Dependence of the mean nearest-neighbour distance of BaLi2GeS4 (I-42m) on the thickness of a film with (100) faces

At what thickness of a film with (100) faces does the mean nearest-neighbour distance of BaLi2GeS4 (I-42m) come to 2.3907 Å, within 0.0010 Å? To find out, calculations were run with PET-OMAD-S in UPET. Calculations are available only at the settings 6.7, 10, 13.4 and 16.7 Å.

Starting at 10 Å, the calculation produces 2.3853 Å.

The value is below the target, and one result alone does not indicate the direction to go. A second run at 6.7 Å gives 2.3701 Å.

The last step went in the wrong direction, so the next run is made on the other side, at 13.4 Å. It gives 2.3882 Å.

A further step in the same direction is needed, as the target was not yet reached. At 16.7 Å, the result is 2.3906 Å.

This meets the target of 2.3907 Å within the tolerance, and the search concludes after four runs.